This search aimed to find the biaxial strain in the (001) plane that brings the minimum direct gap of SiGeO4 (Cmmm) to 2.97 eV, within 0.02 eV. All runs used PBE in FLEUR. We did not relax the structures again. They had been relaxed earlier with PBEsol. Calculations could be set up at 0, +1, +2 and +3 % and at no other settings.

We started at 0 %, which gave 3.10 eV.

After the first run at the end of the range gave too high a value, the only settings left were on one side of it. We ran +2 % next. The result was 2.86 eV.

Drawing a straight line through the last two results put the target near +1.1 %. The closest setting we could use was +1 %. It gave 2.97 eV.

With that, the target was met and the search was closed.